# A search over the share of Cu replaced by Ag for a target net spin moment per atom in Co3Cu3Sn2 (Pmm2)

For Co3Cu3Sn2 (Pmm2), the task is to find the share of Cu replaced by Ag at which the net spin moment per atom comes to 0.49 μB, give or take 0.01 μB. The runs were done with PBEsol in VASP 6.6.1. One thing to be aware of is that the setting cannot be varied freely. Runs are possible at 0, 33.3, 66.7 and 100 % and at no other values.

The first run, at 66.7 %, gives 0.41 μB. Too low so far. To see which way the value moves, a second run was made at 100 %, with the result 0.50 μB. This result is within the tolerance, which ends the search. To hit 0.49 μB exactly, interpolation between the runs suggests a setting near 96.3 %.